### Dependence of the density of Ga3Au (Pm-3n) on the pressure

For Ga3Au (Pm-3n), the pressure is varied until the calculated density equals 9.346 g/cm³ within 0.050 g/cm³. All runs use SevenNet-l3i5 in SevenNet. Calculations are available only at the settings 0, 2.5, 5 and 10 GPa.

The initial run is made at 0 GPa and gives 9.038 g/cm³. It is established that pressure raises the density. Since the value so far is too low, the search moved to 2.5 GPa, where the calculation gave 9.321 g/cm³. The target is met at 2.5 GPa, where the calculation gives 9.321 g/cm³. This took two runs.